### A worked example: setting the strain normal to the plane of LiCl (rock salt) through the biaxial strain in the (001) plane

We wish to determine the biaxial strain in the (001) plane that brings the strain normal to the plane of LiCl (rock salt) to -1.1 %, to within 0.1 %. The calculations are made in UPET with PET-MAD-S 1.6. The calculations can be carried out only at the following settings: -2, -1, +1 and +2 %.

To begin with, we try -1 %, and the result is 0.7 %.

Our result is too high, and we use what is known to decide the next step. As a crystal that is stretched in a plane usually gets thinner across it, the appropriate setting is +1 %. With it we obtain -0.7 %.

The last two runs define a straight line, which crosses the target at approximately +1.6 %. At the nearest available setting, +2 %, we obtain -1.4 %.

The search ends without a setting that meets the tolerance. The target of -1.1 % lies between the results for +1 % and +2 %, which are neighbouring settings, but neither result is close enough. The closer of the two is +2 %, with -1.4 %. A straight line between the two results reaches the target at about +1.6 %.